## On the choice of pressure that gives AlBiAsP (Pmm2) a desired volume per atom

For AlBiAsP (Pmm2), the aim is to find the pressure at which the volume per atom comes to 26.876 Å³ within 0.040 Å³. Calculations with PBEsol, carried out in VASP, settle the matter. Only the settings 0, 0.5, 1 and 2 GPa are open to calculation, which means that the value in question has to be located within this fixed set.

The first run, at 2 GPa, gives 26.226 Å³.
It is known that pressure lowers the volume per atom. With the current value too low, this fixes the side on which the search must continue, and the run with 1 GPa returned 26.651 Å³.
Taking the last two results as lying on a straight line gives an estimate of about 0.47 GPa for the target. The closest setting available is 0.5 GPa, where the calculation gives 26.876 Å³.
This meets the target 26.876 Å³ within the tolerance, which concludes the search after three runs.